Search for the pressure that yields a specified Fermi velocity in CoSe (NiAs type)

Runs at different values of the pressure were performed with r2SCAN in GPAW 26.7.0 in order to bring the Fermi velocity of CoSe (NiAs type) to 2.961 ×10⁵ m/s, within 0.008 ×10⁵ m/s. Runs can be carried out at 0, 2, 4 and 8 GPa and at no other settings.

The first calculation, at 8 GPa, gives 3.074 ×10⁵ m/s. Since the value at the extreme setting used first was too high, the search was continued on the only remaining side, with 2 GPa. A value of 2.960 ×10⁵ m/s was obtained. The target value, 2.961 ×10⁵ m/s, is thus reached within the tolerance, and the search was stopped. The setting that would give exactly 2.961 ×10⁵ m/s is estimated by interpolation to be about 2.05 GPa.